Shear strain between [110] and [001] and the mean nearest-neighbour distance of BaSrNb2O6 (P4/mmm)

We seek the shear strain between [110] and [001] at which BaSrNb2O6 (P4/mmm) has a mean nearest-neighbour distance of 2.213 Å, within 0.001 Å. The answer comes from SevenNet-l3i5 calculations in SevenNet. The available settings are 0, +2.25, +4.5 and +6.75 %. No others can be used.

The search begins at 0 %, with a result of 2.230 Å. The search started from an extreme setting. That run gave a value that was too high. All remaining settings therefore lie on one side. The next choice was +4.5 %, which gave 2.219 Å.

A linear estimate from the last two runs points to about +7.0 %. We run the closest setting, +6.75 %, and get 2.213 Å. The value falls within the tolerance. The search took three runs in all.

The following table gives every run, in the order of calculation.

| strain (%) | mean nearest-neighbour distance (Å) |
|---|---|
| 0 | 2.230 |
| 4.5 | 2.219 |
| 6.75 | 2.213 |